We look for a volume per atom of 35.216 Å³, within 0.300 Å³, among 9 crystals of space group R-3m that contain tellurium, calculating one candidate at a time with r2SCAN+D3(BJ) in the unnamed plane-wave code.

The mean atomic mass of every candidate is already known:

| candidate | mean atomic mass (u) |
|---|---|
| Sn3TeSe8 | 92.96 |
| Bi2Te2S | 141.04 |
| Bi2Te3 | 160.15 |
| ZrTe2 | 115.47 |
| Ga2TeSe2 | 85.00 |
| Bi4Te3Se3 | 145.56 |
| As2Te3 | 106.53 |
| Bi2TeS2 | 121.94 |
| Bi8Te9 | 165.90 |

Among crystals of space group R-3m that contain tellurium, a higher mean atomic mass mostly goes with a larger volume per atom, according to earlier results. This helps us choose.

The first candidate is ZrTe2, with a volume per atom of 31.224 Å³.

Since the value is too low, the next candidate has a higher mean atomic mass: Bi2Te2S with 141.04 u, giving 31.833 Å³.

This lies below the target. A crystal with a higher mean atomic mass comes next, namely Bi8Te9 (165.90 u), and the result is 34.959 Å³.

That matches 35.216 Å³ closely enough, and we have found our crystal.